Selection among crystals that contain bismuth by effective electron mass

This section searches 16 crystals that contain bismuth for an effective electron mass of 0.386 mₑ within 0.030 mₑ, calculating one candidate at a time with r2SCAN+D3(BJ) in GPAW 26.7.0. For each candidate, the table below gives the minimum direct gap obtained in previous calculations.

<table>
<tr><th>candidate</th><th>structure</th><th>minimum direct gap (eV)</th></tr>
<tr><td>Ge3Bi2O9</td><td>P6_3/m</td><td>3.64</td></tr>
<tr><td>BiSBr</td><td>Pnma</td><td>2.37</td></tr>
<tr><td>In5BiS9</td><td>Cm</td><td>2.02</td></tr>
<tr><td>Bi3SbTe6</td><td>Pm</td><td>0.58</td></tr>
<tr><td>InBi2SbTe6</td><td>Cm</td><td>0.75</td></tr>
<tr><td>BiSI</td><td>Pnma</td><td>2.14</td></tr>
<tr><td>BiSbS3</td><td>Cm</td><td>1.23</td></tr>
<tr><td>BiSbTe3</td><td>P2/m</td><td>0.47</td></tr>
<tr><td>BiTeI</td><td>P3m1</td><td>1.51</td></tr>
<tr><td>BiSb3Te5Se</td><td>Cm</td><td>0.32</td></tr>
<tr><td>BiSbTe2Se</td><td>P2_1/m</td><td>0.36</td></tr>
<tr><td>AuBiF4</td><td>Cmmm</td><td>0.75</td></tr>
<tr><td>BiSb3Te6</td><td>Pm</td><td>0.47</td></tr>
<tr><td>CuBiTeCl2</td><td>Cmcm</td><td>1.40</td></tr>
<tr><td>CaMg2Bi2</td><td>P-3m1</td><td>1.28</td></tr>
<tr><td>Mg3Bi2S2Cl8</td><td>C2/m</td><td>2.35</td></tr>
</table>

In earlier results for crystals that contain bismuth, the minimum direct gap and the effective electron mass mostly rise together, a larger minimum direct gap corresponding to a larger effective electron mass. This trend directs the search.

1. The first calculation, for BiSbTe3, yields an effective electron mass of 0.121 mₑ.
2. Too low a result calls for a larger minimum direct gap. The candidate CuBiTeCl2, at 1.40 eV, gives 0.378 mₑ.

This is the crystal that was looked for, and the search stops here.